Goal: a minimum direct gap of 4.561 eV for HfO2 (P4_2/nmc), within 0.040 eV, by adjusting the biaxial strain in the (001) plane. All runs use PBEsol in VASP 6.6.1. The available settings are 0, +1, +2 and +3 %. I cannot run the calculation at any other value.

The first run, at +1 %, gives 4.492 eV. That is too low, and one run does not tell me which way to go, so I make a second run at +2 %. It gives 4.261 eV. The direction was wrong, so the next run is at 0 %, on the other side. It yields 4.676 eV. The search ends without a match. The target of 4.561 eV lies between the results for 0 % and +1 %, two neighbouring settings, but neither result is within the tolerance. The closest is +1 %, with 4.492 eV. A straight line between the two results reaches the target at about +0.6 %.